### Screening crystals of two elements by effective hole mass

Our aim was to identify, among 10 crystals of two elements, a crystal with an effective hole mass of 0.395 mₑ to within 0.060 mₑ. Each candidate's effective hole mass was calculated in turn with LDA in FLEUR MaX-R8.1. The structures used here were relaxed beforehand with PBEsol.

The band gap of each candidate is known from earlier calculations and is listed in the table below.

```
candidate     structure  band gap (eV)
HfO2           fluorite          3.624
Ca3P2             P-3m1          0.841
CdS            wurtzite          0.935
Hf3N4             Fd-3m          0.705
TiO2           fluorite          1.027
NaCl          rock salt          4.782
KH            rock salt          3.060
Rb2S       antifluorite          1.786
Al2O3               R-3          5.819
PbTe        zinc blende          0.368
```

The selection was guided by the trend seen earlier for crystals of two elements, in which a larger band gap mostly comes with a larger effective hole mass.

Our starting point was Hf3N4, for which the calculation gave 0.624 mₑ.

The result was too high. We therefore chose a candidate with a smaller band gap, PbTe with 0.368 eV, and obtained 0.410 mₑ.

That matches the target of 0.395 mₑ, and the search was complete.